# Mn3Sn (P6_3/mmc): setting the lattice parameter a by pressure

For Mn3Sn (P6_3/mmc), we search for the pressure that gives a lattice parameter a of 5.344 Å, with a tolerance of 0.003 Å. The calculations use PBEsol in VASP. You can pick from 0, 2, 4 and 6 GPa, and no other settings are possible for the runs.

Our starting point is 0 GPa, with a result of 5.368 Å.

It helps to remember that pressure usually shortens the lattice parameters. Our value is too high, so 4 GPa is the next setting on the right side, and it gives 5.326 Å.

A linear estimate from the last two runs points to about 2.3 GPa. We take 2 GPa, the closest available setting, and get 5.346 Å.

The result lies within the tolerance, which completes the search.